# Locating a prescribed ionisation energy among films with (11-20) faces

Question: which of the 14 films with (11-20) faces has an ionisation energy of 5.566 eV, within 0.090 eV? The ionisation energy is calculated with HSE06@PBE in GPAW, one candidate at a time. Structures: relaxed with PBEsol before these calculations. Band gap of the candidates, from earlier calculations:

```json
[
  {"candidate": "LiAgF2(11-20)", "crystal structure": "P6_3/mmc", "film": "7.3 Å", "band gap (eV)": 3.6},
  {"candidate": "K2Be2AsP(11-20)", "crystal structure": "P-6m2", "film": "5.7 Å", "band gap (eV)": 2.2},
  {"candidate": "NaInS2(11-20)", "crystal structure": "R-3m", "film": "3.8 Å", "band gap (eV)": 3.5},
  {"candidate": "ZnCdSe2(11-20)", "crystal structure": "P3m1", "film": "8.3 Å", "band gap (eV)": 2.7},
  {"candidate": "AlBN2(11-20)", "crystal structure": "P3m1", "film": "4.3 Å", "band gap (eV)": 3.2},
  {"candidate": "MgO(11-20)", "crystal structure": "P6_3/mmc", "film": "8.7 Å", "band gap (eV)": 4.6},
  {"candidate": "Zn2SeS(11-20)", "crystal structure": "P3m1", "film": "5.8 Å", "band gap (eV)": 3.6},
  {"candidate": "Zn3CdO4(11-20)", "crystal structure": "P3m1", "film": "4.9 Å", "band gap (eV)": 2.9},
  {"candidate": "Na3YCl6(11-20)", "crystal structure": "R-3", "film": "3.5 Å", "band gap (eV)": 5.8},
  {"candidate": "Mg2SeS(11-20)", "crystal structure": "R-3m", "film": "3.8 Å", "band gap (eV)": 2.8},
  {"candidate": "GaAs(11-20)", "crystal structure": "wurtzite", "film": "8.0 Å", "band gap (eV)": 2.0},
  {"candidate": "LiYS2(11-20)", "crystal structure": "R-3m", "film": "7.7 Å", "band gap (eV)": 3.3},
  {"candidate": "GaInS3(11-20)", "crystal structure": "R3c", "film": "12.7 Å", "band gap (eV)": 2.4},
  {"candidate": "SrMoSnO6(11-20)", "crystal structure": "P312", "film": "10.7 Å", "band gap (eV)": 3.5}
]
```

For films with (11-20) faces, earlier results indicate that band gap and ionisation energy mostly rise together: a larger band gap usually means a higher ionisation energy. The next candidate is picked on this basis.

1. The first candidate is Na3YCl6(11-20). Its ionisation energy: 7.730 eV.
2. Too high. Next candidate, smaller in band gap: LiAgF2(11-20) (3.6 eV), with 7.734 eV.
3. Result for LiAgF2(11-20): further from the target, against expectation from band gap. The search continues nonetheless. Since the last result is too high, the next candidate has a smaller band gap: GaAs(11-20), at 2.0 eV, giving 5.527 eV.

The target is 5.566 eV, and this crystal meets it. Total: three runs.